## Volume per atom of BaZr2PbO6 (P4/mmm) as a function of strain along [001] under uniaxial stress

Calculations with PET-OMAD-S in UPET 0.3.1 are carried out at several settings of strain along [001] under uniaxial stress in order to determine where the volume per atom of BaZr2PbO6 (P4/mmm) reaches 14.30 Å³, within 0.01 Å³. Calculations are available only at the following settings: -1.6, -0.8, 0, +0.8 and +1.6 %.

At +1.6 %, the starting point, the calculation returns 14.55 Å³.

At this stage the result is too high. It is known that stretching a crystal usually gives it more volume. The search therefore moves to 0 %, where the calculated value is 14.41 Å³.

Fitting a straight line to the two most recent runs gives an estimate of about -1.26 %. The nearest setting that can be used is -1.6 %, where the result is 14.28 Å³.

The target lies between the results at -1.6 % and 0 %, so the next run is made at -0.8 %, between the two. It gives 14.34 Å³.

The workflow reports no setting within the tolerance. The target of 14.30 Å³ falls between the results for the adjacent settings -1.6 % and -0.8 %. The smaller deviation occurs at -1.6 %, which gives 14.28 Å³, and a straight-line interpolation between the two results reaches the target at about -1.33 %.